We look for the pressure at which In2PTe (Imma) has a mean nearest-neighbour distance of 2.7262 Å (to within 0.0030 Å), using PBE+D3(BJ) in VASP. Runs can be performed at 0, 2, 4, 6 and 8 GPa, but not at any intermediate setting.

At 0 GPa, the first result is 2.7802 Å. So far the value is too high. We know that pressure usually brings the atoms closer together, so the search continues with 4 GPa and obtains 2.7505 Å. A linear estimate from the last two results points to about 7.3 GPa, so we run at 8 GPa and obtain 2.7262 Å. This is within the tolerance, so the search ends here after three runs.

Below is a summary of every run so far, listed in the order they were done.

```
pressure (GPa),mean nearest-neighbour distance (Å)
0,2.7802
4,2.7505
8,2.7262
```